For GeSnTeS (Cm), the question is which strain along [010] under uniaxial stress yields a mean nearest-neighbour distance of 2.675 Å within 0.001 Å. Calculations with PBE, carried out in Quantum ESPRESSO, provide the answer. Calculations are available only at the following settings: -3, -2, -1 and 0 %.

We begin at 0 %, where the calculation yields 2.671 Å. With the extreme setting already giving too low a value, the search can only proceed in one direction. The next run therefore uses −2 %, and the value it gives is 2.680 Å. The last two runs, joined by a straight line, point to roughly −0.9 %. At −1 %, the closest setting available, the value is 2.675 Å. The value falls within the tolerance, and the search stops here, having used three runs.